## Defect formation energy as a selection criterion for point defects in crystals that contain nitrogen

The task is to find, among 10 point defects in crystals that contain nitrogen, one with a defect formation energy of 7.4 eV to within 0.3 eV. Candidates are calculated one by one with PBE in GPAW. The following table gives, for each candidate, the maximum shift of a host atom as found in earlier calculations.

<table>
<tr><th>candidate</th><th>crystal structure</th><th>defect</th><th>max. shift of a host atom (Å)</th></tr>
<tr><td>Al3InN4</td><td>Pm-3m</td><td>Al-on-In antisite, cell of 32 atoms</td><td>0.1</td></tr>
<tr><td>Ge5SnN8</td><td>F-43m</td><td>Ge-on-N antisite (next to 3 Ge and 1 Sn), cell of 28 atoms</td><td>0.6</td></tr>
<tr><td>ScAlN2</td><td>P-4m2</td><td>Sc vacancy, cell of 31 atoms</td><td>0.2</td></tr>
<tr><td>ZrN</td><td>rock salt</td><td>Zr vacancy, cell of 31 atoms</td><td>0.1</td></tr>
<tr><td>Ge3N4</td><td>I-43d</td><td>Ge interstitial, cell of 29 atoms</td><td>1.1</td></tr>
<tr><td>Mg2SiGeN4</td><td>Pc</td><td>Ge-on-Si antisite, cell of 32 atoms</td><td>0.1</td></tr>
<tr><td>WMo3N4</td><td>P-3m1</td><td>Mo vacancy (site 1 of 2), cell of 31 atoms</td><td>0.2</td></tr>
<tr><td>SiGe5N8</td><td>Pm</td><td>Ge vacancy (site 1 of 5), cell of 27 atoms</td><td>0.3</td></tr>
<tr><td>ScAlInN3</td><td>P3m1</td><td>N vacancy (next to 3 In and 3 Sc), cell of 23 atoms</td><td>0.1</td></tr>
<tr><td>SiGeSnN4</td><td>Pm</td><td>Sn vacancy (site 1 of 2), cell of 27 atoms</td><td>0.3</td></tr>
</table>

Within point defects in crystals that contain nitrogen, earlier work shows that a higher defect formation energy is mostly found together with a larger maximum shift of a host atom, and candidates are chosen accordingly.

The first candidate is the Mo vacancy in WMo3N4, with a defect formation energy of 0.8 eV.

The value lies below the target, so the Ge-on-N antisite in Ge5SnN8, whose maximum shift of a host atom of 0.6 Å is larger, is calculated next, giving 6.4 eV.

The result falls short of the target. The next candidate is therefore the Ge interstitial in Ge3N4, whose maximum shift of a host atom is larger at 1.1 Å, and it yields 7.3 eV.

That result is within the tolerance, and this crystal is therefore the one sought.